Which strain along [11-20] under uniaxial stress puts the density of ZnHgSeS (R3m) at 6.54 g/cm³, allowing 0.01 g/cm³ either way? Runs with Stillinger-Weber in LAMMPS provide the answer. The calculations could be run only at -2, -1, 0, +1 and +2 %.

A first run at -2 % returns 6.57 g/cm³. The value stands too high at this point. Because stretching a crystal usually lowers its density, the right move is clear. The search goes to -1 %. There it finds 6.54 g/cm³. This result is close enough to the target of 6.54 g/cm³. The search is over after two runs.